**Finding a target minimum direct gap among crystals that contain germanium**

Among 8 crystals that contain germanium, we look for a minimum direct gap of 0.5 eV, to within 0.1 eV, running G0W0@HSE06 in VASP for one candidate after another. All crystal structures had been relaxed with r2SCAN+rVV10 before these calculations. Listed below: the known mean atomic mass of all candidates.

| candidate | mean atomic mass (u) |
|---|---|
| ScGe2BiTe5 (P3m1) | 115.24 |
| GeC (P6_3/mmc) | 42.32 |
| Ge4Te3Se (Pm) | 94.04 |
| ScGe2SbTe5 (P3m1) | 105.55 |
| GeH4 (C2/c) | 15.33 |
| GeH4 (P2_12_12_1) | 15.33 |
| SiGe4C3 (Pmm2) | 44.33 |
| Ge3Te2Se (P3m1) | 92.01 |

For crystals that contain germanium, a higher mean atomic mass has mostly gone with a smaller minimum direct gap in earlier results. The choice is guided by that.

1. Starting with SiGe4C3 gives 1.3 eV.
2. Above target, so the search moves to a higher mean atomic mass: Ge4Te3Se at 94.04 u gives 0.5 eV.

That matches the target of 0.5 eV, so this is the crystal the search was looking for. Total: two runs.